I want to find which of 12 crystals of space group R-3m has an elastic constant C12 of 24 GPa, within 6 GPa. I calculate the elastic constant C12 for one candidate at a time with r2SCAN in the unnamed plane-wave code. Earlier calculations give the following volumes per atom for the candidates:

```
candidate,volume per atom (Å³)
InAlN2,10.423
Mg3Sn2S2,22.824
Ti3Co4Cu,12.156
In2AsP,21.833
SrNiCl6,24.359
ZrW3C4,10.926
Mg2Ni3N,11.475
GaCuO2,10.887
SiSn4,32.051
Mg2Ni3B,11.500
LiCoO2,7.940
ZrNbSi2,18.235
```

Previous results for crystals of space group R-3m link a larger volume per atom with a lower elastic constant C12 in most cases, and I choose the next candidate with that in mind.

1. For Mg2Ni3N, the first candidate, the result is 108 GPa.
2. Too high. I moved to Mg3Sn2S2, whose volume per atom is larger (22.824 Å³), and got 26 GPa.

Good enough: this crystal meets the target, and it took two runs.